The aim is to find, among 11 crystals that contain aluminium, one with a band gap of 0.997 eV to within 0.100 eV. Each candidate is calculated in turn with PBEsol in Quantum ESPRESSO 7.5. Below is the mean nearest-neighbour distance of each candidate, as obtained in earlier calculations.

| candidate | mean nearest-neighbour distance (Å) |
|---|---|
| AlNi4CuSe8 (F-43m) | 2.389 |
| SrAl2 (P6/mmm) | 2.906 |
| ScAlGa2N4 (P-42m) | 1.942 |
| ZrAl2PbO6 (Imm2) | 1.966 |
| Al3Ga2AsP4 (Imm2) | 2.373 |
| Sc2AlIn2N5 (C2/m) | 2.171 |
| Al4As3P (Pm) | 2.415 |
| Sc2AlGaInN5 (Imm2) | 2.133 |
| Mn2AlCu (Pmmm) | 2.565 |
| KAlMo2O8 (P-3m1) | 1.856 |
| Sc2Al2GaAs5 (Imm2) | 2.490 |

Among crystals that contain aluminium, a larger mean nearest-neighbour distance has mostly gone with a smaller band gap in earlier results, and the search uses this as a guide. The first candidate is Al4As3P, and its band gap comes out as 1.537 eV. This is too high, so the next candidate has a larger mean nearest-neighbour distance: Mn2AlCu, with 2.565 Å. It gives 0.000 eV. From the last two results, a linear estimate points to a mean nearest-neighbour distance of roughly 2.468 Å. Among those left, Sc2Al2GaAs5 is closest with 2.490 Å. It returns 0.979 eV. With this, the crystal that was looked for is found.